For SiSn2C (R3m), we look for the pressure at which the volume per atom comes to 17.791 Å³, allowing a deviation of 0.060 Å³. Each run uses LDA in CP2K. Calculations are available only at the following settings: 0, 2, 4 and 6 GPa.

The first run, at 4 GPa, gives 18.135 Å³.

Recall that pressure lowers the volume per atom. The value so far being too high, the next run takes 6 GPa, and the result is 17.773 Å³. This is within the tolerance, so the search ends.